### A search of crystals that contain phosphorus for a prescribed density of states near the Fermi level

Among 10 crystals that contain phosphorus, we seek a crystal whose density of states near the Fermi level equals 0.64 states/eV per atom to within 0.02 states/eV per atom. Candidates are calculated one after the other with LDA, using FLEUR MaX-R8.1. The structures used here are those obtained earlier by relaxation with rev-vdW-DF2. The candidates are listed below with their mean atomic mass, which is known beforehand.

```
candidate           mean atomic mass (u)
AlP (P-6m2)                           29
WMoP2I2 (P-6m2)                       99
FeBPN (P-6m2)                         28
NbPF (P-6m2)                          48
Mn2SbP2 (P6_3/mmc)                    59
Zn4P3 (R-3m)                          51
AlBP2 (C2/m)                          25
Cr2PIBr2 (Pmm2)                       70
AlBPN (P3m1)                          21
B2PN (P-3m1)                          17
```

Among crystals that contain phosphorus, a higher mean atomic mass has mostly gone with a higher density of states near the Fermi level in earlier results, and the choice is made accordingly.

For Cr2PIBr2, the first candidate, the calculation gives 0.34 states/eV per atom. The result falls short of the target. The next candidate is therefore WMoP2I2, whose mean atomic mass is higher at 99 u. Its result is 0.63 states/eV per atom. Since this crystal matches the target of 0.64 states/eV per atom, the search concludes with it.